This search asks which pressure gives Zn4CdTe5 (I-4m2) a band gap of 1.61 eV, to within 0.02 eV. Each step is a PBE+D4 calculation in CP2K. Only the settings 0, 2, 4 and 6 GPa are available for calculation.

We start at 0 GPa and obtain 1.12 eV.

The search starts at an extreme setting, and the value there is too low. That leaves only one direction to go. Setting 2 GPa comes next and yields 1.30 eV.

A straight line through the last two runs reaches the target at about 5.4 GPa. The nearest available setting is 6 GPa, and it gives 1.61 eV.

The value falls inside the tolerance around the target, which ends the search after three runs.